**Search over pressure for a chosen minimum direct gap of AlGaIn2O6 (P-6m2)**

The question is which pressure brings the minimum direct gap of AlGaIn2O6 (P-6m2) to 1.95 eV, within 0.02 eV. Each run uses WC in SIESTA. Available settings for runs: 0, 3, 6 and 9 GPa, and none in between.

The first run, at 3 GPa, gives 2.08 eV. Too high so far. With a single run the direction is unknown, so 9 GPa is tried next: 2.31 eV.

On a straight line through the last two points, the target lies at about -0.4 GPa. A run at the nearest setting, 0 GPa, gives 1.95 eV. The result lies within tolerance, and the search is complete after three runs.

The table below lists each run in the order it was made.

| pressure (GPa) | minimum direct gap (eV) |
|---|---|
| 3 | 2.08 |
| 9 | 2.31 |
| 0 | 1.95 |